Screening crystals of space group I4/mmm that contain molybdenum for a target formation energy

The aim is to find which of 11 crystals of space group I4/mmm that contain molybdenum has a formation energy of −0.0802 eV/atom, to within 0.0200 eV/atom. The formation energy is calculated for one candidate at a time with PBEsol in Quantum ESPRESSO. Each candidate's mean nearest-neighbour distance is already known from earlier work and is given in the table below.

| candidate | mean nearest-neighbour distance (Å) |
|---|---|
| Nb7Mo | 2.81 |
| Al3Mo2 | 2.64 |
| MoGe2 | 2.67 |
| Re3Mo | 2.76 |
| TaMo2 | 2.73 |
| Nb2Mo | 2.76 |
| W3Mo2 | 2.72 |
| TiMo2 | 2.68 |
| VMo4Si10 | 2.57 |
| TiTa2Mo2C5 | 2.14 |
| TiAl4Co6Mo | 2.46 |

Among crystals of space group I4/mmm that contain molybdenum, a larger mean nearest-neighbour distance has mostly gone with a higher formation energy in earlier results. The search uses this to pick the next candidate.

The search starts with TiAl4Co6Mo, which gives −0.4334 eV/atom. The result falls short of the target, so a crystal with a larger mean nearest-neighbour distance is needed. Re3Mo, with 2.76 Å, gives 0.1290 eV/atom. A straight line through the last two results puts the target at a mean nearest-neighbour distance of about 2.65 Å. Of the candidates left, Al3Mo2 comes nearest (2.64 Å), and it gives −0.0856 eV/atom. That matches the target of −0.0802 eV/atom, and the search stops after three runs.